## GaAs (zinc blende): finding the biaxial strain in the (001) plane that gives a chosen minimum direct gap

We seek the biaxial strain in the (001) plane at which the minimum direct gap of GaAs (zinc blende) comes to 0.410 eV, within 0.006 eV. Each run is a calculation with PBEsol in FLEUR. The available runs are limited to -3, -2, -1 and 0 %.

The search starts at −3 %, where the value is 0.519 eV.

With the first run at the edge of the range and its value too high, one side of the range is closed. The next run is at −1 %. Its value is 0.454 eV.

By a linear estimate, the target lies at about +0.4 %. The closest setting we can use is 0 %, which gives 0.406 eV.

The tolerance is satisfied. The search therefore ends.